Let us find, among 11 crystals of space group R3m, one whose elastic constant C12 is 133.02 GPa within 4.00 GPa. We calculate the candidates one by one with PET-MAD-S 1.6 in UPET.

We start from the volume per atom of the candidates, which earlier calculations provide:

| candidate | volume per atom (Å³) |
|---|---|
| Zn5Cd2Te7 | 30.3 |
| AlB4Sb5 | 20.0 |
| YSc2InN4 | 12.4 |
| Mg5TeS4 | 24.6 |
| Sc2AlGaN4 | 10.0 |
| Al3Ga4Sb3As4 | 25.5 |
| Zn5Cd2Se7 | 24.4 |
| GaIn4As3N2 | 21.7 |
| NaBiTeSe | 30.0 |
| Zn5Cd2S7 | 21.1 |
| SiGe4SnN8 | 10.2 |

Among crystals of space group R3m, a larger volume per atom has mostly gone with a lower elastic constant C12 in earlier results, which tells us where to look.

As a first try we take NaBiTeSe. The calculated elastic constant C12 is 20.09 GPa. Since the result is too low, Sc2AlGaN4 comes next. Its volume per atom of 10.0 Å³ is smaller. The calculation gives 135.74 GPa. So this crystal is the one we were looking for.